Using PBEsol in GPAW 26.7.0, we look for the strain along [1-100] under uniaxial stress that brings the transverse strain of YB2 (P6/mmm) to -0.10 %, within 0.02 %. Keep in mind, though, that runs are possible at -1.5, -0.75, +0.75 and +1.5 % and nowhere in between.

We start at -0.75 %, which gives 0.11 %. The value so far is too high, and since a crystal that is stretched in one direction usually shrinks across it, the next setting to try is +0.75 %, which gives -0.11 %. This lands close enough to -0.10 %, so we are done after two runs. Exactly -0.10 % would come at about +0.682 %, interpolating between the runs.